The aim here is to find the biaxial strain in the (001) plane that gives AlAuTeSe (P4/nmm) a mean nearest-neighbour distance of 2.6153 Å within 0.0007 Å. All calculations were done with rev-vdW-DF2 in VASP. Only -1.5, -1, -0.5 and 0 % can be used as settings.

A first run at 0 % results in 2.6265 Å. At this point the result was too high. It is known that stretching a crystal usually moves its atoms apart, so the next run used −1 % and gave 2.6175 Å. Since the last step did not go far enough, I moved on to −1.5 % and obtained 2.6140 Å. I could not find a setting within the tolerance. The target of 2.6153 Å falls between the results for the adjacent settings −1.5 % and −1 %. The nearest result is that of −1.5 %, 2.6140 Å. Linear interpolation between the two gives an estimate of about −1.31 % for the target.

The table below lists all runs described above, in the order in which I carried them out.

```
strain (%)  mean nearest-neighbour distance (Å)
0                                        2.6265
−1                                       2.6175
−1.5                                     2.6140
```